The goal is a minimum direct gap of 2.03 eV for CdSe (zinc blende), within 0.03 eV. We change the thickness of a film with (110) faces and calculate the minimum direct gap with HSE06@PBE, using GPAW. Before these calculations, the structures were relaxed with a different method, PBEsol. Only the settings 4.3, 6.5, 8.6 and 10.8 Å can be used for the runs.

First we calculate at 6.5 Å. This gives 2.29 eV. The value is too high. We do not yet know the direction. A second run at 8.6 Å gives 2.17 eV. The step helped, but not enough. The next run is further on, at 10.8 Å. It gives 2.03 eV. We are close enough to 2.03 eV now, so we stop. In total we made three runs.